**Solution: the biaxial strain in the (010) plane needed for a given density of MgHfSi2O7 (C2)**

The task is to find the biaxial strain in the (010) plane at which MgHfSi2O7 (C2) has a density of 4.67 g/cm³, to within 0.01 g/cm³. The density is calculated with PBE in the unnamed code. Only the settings -2.4, -1.2, 0, +1.2 and +2.4 % are available for the runs, so the answer has to be one of these.

The first run, at +2.4 %, gives 4.63 g/cm³.

The value so far is too low. Since stretching a crystal usually lowers its density, the next setting to try is +1.2 %, which gives 4.69 g/cm³.

The search ends without a match. The results for +1.2 % and +2.4 %, which sit next to each other among the available settings, lie on either side of 4.67 g/cm³, and neither is within the tolerance. The best of them is +1.2 % with 4.69 g/cm³. A straight line between them meets the target near +1.6 %.